Which of 13 crystals that contain tellurium has a density of 5.973 g/cm³, within 0.080 g/cm³? The density is calculated with MACE-MPA-0 in MACE 0.3.16, one candidate at a time. The mean atomic mass is known for every candidate. It is given below:

\begin{tabular}{lr}
\hline
candidate & mean atomic mass (u) \\
\hline
MnCdTeSe (I-4m2) & 93.5 \\
Lu3CuTe2S3 (P-62m) & 104.4 \\
Zn4TeSe2S (P3m1) & 72.4 \\
Zn5TeSe2S2 (Imm2) & 67.7 \\
Ba3Zn3P2TeO14 (P321) & 44.4 \\
BiSbTe2Se (Cm) & 133.0 \\
Ba4TeSe3 (Pm-3m) & 114.2 \\
MgSnPb2Te4 (P2/m) & 133.5 \\
SnPb2TeSe2 (I4mm) & 136.4 \\
Ge4TeSe3 (R3m) & 81.9 \\
Zn2CdTeS2 (Imm2) & 72.5 \\
NaLaHf2Te6 (Amm2) & 128.4 \\
Mg2TeS (P4/mmm) & 52.1 \\
\hline
\end{tabular}

Earlier work on crystals that contain tellurium links mean atomic mass to density. A higher mean atomic mass mostly comes with a higher density. The choice of candidates follows this.

1. The search begins with Ba3Zn3P2TeO14. The result is 4.910 g/cm³.
2. This is too low. The next candidate should have a higher mean atomic mass. Ge4TeSe3, at 81.9 u, gives 5.428 g/cm³.
3. The last two results, joined by a straight line, suggest a mean atomic mass of about 121.4 u. Next is NaLaHf2Te6, whose mean atomic mass of 128.4 u comes nearest. It gives 5.926 g/cm³.

The result matches the target within the tolerance. The search ends with this crystal after three runs.